The aim is to identify which of 14 crystals that contain chlorine has a Debye temperature of 180 K within 6 K. Candidates are calculated one after another with PET-OMAD-S in UPET. The following table lists the volume per atom of every candidate, as known from earlier calculations.

| candidate | structure | volume per atom (Å³) |
|---|---|---|
| Ca2AsCl | R-3m | 25.636 |
| PbClF | P4/nmm | 19.859 |
| K5Br2Cl3 | R-3m | 32.231 |
| Ba4I5Cl3 | Pm | 36.521 |
| Ca6Sb3Br2Cl | P31m | 34.070 |
| K2HCl | R-3m | 26.569 |
| NaAgCl2 | P4/mmm | 20.836 |
| Ca2SbCl | P3m1 | 32.798 |
| SrHCl | P6_3/mmc | 19.187 |
| Cs2InAgCl6 | Fm-3m | 27.963 |
| CsCl | CsCl type | 33.541 |
| Cu4Br3Cl | P-43m | 20.927 |
| K4HCl3 | Pm-3m | 29.253 |
| Cs2InTlCl6 | P4/mmm | 32.044 |

The choice of candidates is guided by earlier results for crystals that contain chlorine, in which a larger volume per atom mostly goes with a lower Debye temperature. The first candidate is PbClF, for which a Debye temperature of 202 K is obtained. A larger volume per atom is sought in the next candidate because the last result lies above the target. This leads to Cu4Br3Cl, with 20.927 Å³, which gives 178 K. The search ends here, since this crystal reaches the target of 180 K within the tolerance after two runs.